Which of 14 point defects in crystals that contain sulfur has a change in volume per atom of 0.918 %, within 0.100 %? To answer this, the change in volume per atom is calculated candidate by candidate at the PBEsol level using GPAW. Previously computed values of the distance to the site's neighbours are collected for all candidates in the following table.

```
candidate   crystal structure                                            defect  mean distance to neighbours (Å)
CdS               zinc blende                        Se-doped, cell of 32 atoms                           2.6119
Al2CdS4                spinel                        In-doped, cell of 28 atoms                           2.5888
Na2In3AgS6               C2/m                        Sb-doped, cell of 36 atoms                           2.8799
Ti2SeS                   Imm2                                          12.5% Te                           2.6117
BaCu2S2                I4/mmm                        Rb-doped, cell of 25 atoms                           3.2715
Mn2SiS4                  Pnma                        Al-doped, cell of 28 atoms                           2.4436
Pb4SeS3                  Pmmm                        Sb-doped, cell of 32 atoms                           3.0434
FeCu2SnS4                Fmm2                        Sb-doped, cell of 32 atoms                           2.5600
Zn2CdSeS2                P3m1                        Al-doped, cell of 24 atoms                           2.3714
PbS2                   I4/mcm                         P-doped, cell of 24 atoms                           2.1064
TeSO6                     R-3                         V-doped, cell of 32 atoms                           1.8942
Ga2TeS2                I4_1md                        Pb-doped, cell of 30 atoms                           2.7932
Ga2CdS4                   I-4                        Sb-doped, cell of 35 atoms                           2.6817
In2CS                    P3m1  5.56% Ti, +1% biaxial strain in the (0001) plane                           2.0840
```

The choice of candidates is guided by the observation, from earlier results for point defects in crystals that contain sulfur, that a larger distance to the site's neighbours tends to coincide with a larger change in volume per atom.

1. The first candidate, Al-doped Zn2CdSeS2, gives a change in volume per atom of −0.354 %.
2. As this falls short of the target, a crystal with a larger distance to the site's neighbours is chosen next: Sb-doped Ga2CdS4, with 2.6817 Å, which gives 2.565 %.
3. From a linear estimate through the last two points, the target should lie at a distance to the site's neighbours of approximately 2.5066 Å. We therefore calculate Sb-doped FeCu2SnS4 (2.5600 Å), the nearest remaining candidate, obtaining 0.481 %.
4. A linear estimate based on the two latest results gives a distance to the site's neighbours of about 2.5855 Å. The closest remaining crystal, In-doped Al2CdS4 (2.5888 Å), yields 2.109 %.

On the basis of the results obtained and the rule guiding the search, the sought crystal is expected to have a distance to the site's neighbours between 2.5600 Å and 2.5888 Å. None of the remaining untested candidates falls within this interval, and the search therefore ends without a match after four runs. The closest result was obtained for Sb-doped FeCu2SnS4, at 0.481 %.